The aim of this search is to identify, among 8 crystals of three elements, one whose minimum direct gap equals 0.93 eV to within 0.20 eV. Each candidate was calculated individually with VASP at the r2SCAN level. The crystal structures had previously been relaxed with PBEsol.

The table below lists the candidates together with their mean atomic mass, which is known in advance.

```
candidate  structure  mean atomic mass (u)
Ga3SbAs2       I-4m2                    80
RuSbTe        P2_1/c                   117
CdZnS2         P-6m2                    60
BaBeTe2         P3m1                   100
LuNbO4          P2_1                    55
ZrHfO4          P2_1                    56
Y3AlO6            Cm                    39
ZrSiO4            P2                    31
```

For crystals of three elements, earlier calculations indicate that the minimum direct gap is mostly smaller where the mean atomic mass is higher. This relation informed the order in which candidates were examined.

We began with LuNbO4, obtaining a minimum direct gap of 3.30 eV.

Since the result is too high, a candidate with a higher mean atomic mass was selected, namely BaBeTe2 (100 u), which gives 1.47 eV.

Joining the last two points by a straight line suggests a mean atomic mass of roughly 113 u. We therefore calculated RuSbTe (117 u), the closest of those left, obtaining 0.89 eV.

The target of 0.93 eV is met by RuSbTe, at 0.89 eV, after three runs in total.